To find the share of Al replaced by Zn that brings the lattice parameter c of TaNbAl6 (P4/mmm) to 8.611 Å, within a tolerance of 0.003 Å, a sequence of PBE calculations was run with VASP. Only the settings 0, 4.17, 8.33 and 16.67 % are accessible to the calculations, which restricts the comparison to these points.

Starting at 0 %, one obtains 8.599 Å.

A value that is too low at the very end of the range leaves only the settings on one side to be tried, and the search accordingly moved to 4.17 %, where the result was 8.610 Å.

As this result falls within the tolerance around the target of 8.611 Å, the search stopped at this point.